We seek a crystal with a mean nearest-neighbour distance of 2.6760 Å, within 0.0300 Å, among 11 crystals that contain vanadium. Each candidate is calculated in turn with LDA, using SIESTA 5.4.2. The mean atomic mass of each candidate needs no new calculation. It is given in the table below.

| candidate | structure | mean atomic mass (u) |
|---|---|---|
| VO2 | P4_2/mnm | 27.65 |
| Hf2TiVO8 | Imm2 | 48.65 |
| V3BiSb | R-3m | 96.71 |
| V2CN | P4/mmm | 31.98 |
| V2CoPtSi4 | Pm | 58.53 |
| ZrVC2 | R-3m | 41.55 |
| VGaGe2 | R3m | 66.48 |
| NbVTeS3 | P3m1 | 61.27 |
| VSe2 | CdI2 type | 69.63 |
| VSi | Cmmm | 39.51 |
| V13Ni3 | P4/mmm | 52.40 |

In crystals that contain vanadium, the mean nearest-neighbour distance has mostly increased with the mean atomic mass in earlier results. The search relies on this tendency when choosing candidates.

The calculation begins with VO2 and yields 1.8911 Å. The result is below the target. Moving to a higher mean atomic mass leads to V3BiSb, whose mean atomic mass is 96.71 u. The calculation gives 2.6535 Å. This is the crystal that was looked for. No further candidate needs to be examined.